Finding the strain along [1-100] under uniaxial stress that gives TiTe2 (CdI2 type) a wanted mean nearest-neighbour distance

At which strain along [1-100] under uniaxial stress does TiTe2 (CdI2 type) have a mean nearest-neighbour distance of 2.7390 Å, within 0.0005 Å? We answer this question with PBE+D3(BJ) calculations in VASP. Our runs are limited to the settings -1.2, 0, +1.2 and +2.4 %.

The search starts at 0 %, where the result is 2.7475 Å. The current value is too high, and stretching a crystal usually moves its atoms apart. The next setting is therefore −1.2 %. It returns 2.7389 Å. The result falls within the tolerance, so no further run is needed.